**Which of the crystals of three elements has the wanted density**

Here we search 12 crystals of three elements for a density of 4.33 g/cm³, allowing 0.20 g/cm³. The calculations use r2SCAN in VASP 6.6.1 and treat one candidate at a time.

The table below lists the mean atomic mass of each candidate, which is already known.

| candidate | mean atomic mass (u) |
|---|---|
| FeCoPd2 (Heusler) | 82 |
| Al2NiRh (P4/mmm) | 54 |
| La2In8Co (P4/mmm) | 114 |
| LiTi2O4 (spinel) | 24 |
| Cs2Pb3Bi (R-3m) | 183 |
| Ga2AsP (Cm) | 61 |
| LiGa2Ag (Heusler) | 64 |
| Sc2Ag2Sn (P4/mbm) | 85 |
| In6Sb5As (P3m1) | 114 |
| NaTaO3 (Cmcm) | 50 |
| RbCoCl3 (P6_3/mmc) | 50 |
| ZrSiC2 (P6_3mc) | 36 |

The choice is guided by what earlier results show for crystals of three elements. Within this group, a higher mean atomic mass mostly comes with a higher density. We begin with La2In8Co, which gives 7.65 g/cm³. The result is above the target. We therefore choose a candidate with a lower mean atomic mass, namely ZrSiC2 at 36 u, and obtain 4.44 g/cm³. The result lies within the tolerance, which makes this the crystal sought. No further candidates need to be checked.